### The minimum optical phonon frequency of RuB2 (Pmmn) as a function of biaxial strain in the (001) plane

The question here: at what biaxial strain in the (001) plane does the minimum optical phonon frequency of RuB2 (Pmmn) reach 131 cm⁻¹, within 1 cm⁻¹? We answer it with r2SCAN calculations in the unnamed code. In this set of calculations, runs are possible at 0, +0.8, +1.6 and +2.4 % and nowhere in between.

We start at +2.4 % and get 128 cm⁻¹. We started at the edge of the range and landed too low. From here the search can only go one way, so we try +1.6 %. This gives 132 cm⁻¹. This is within the tolerance, and no further runs are needed. An interpolation between the runs puts the exact 131 cm⁻¹ at about +1.800 %.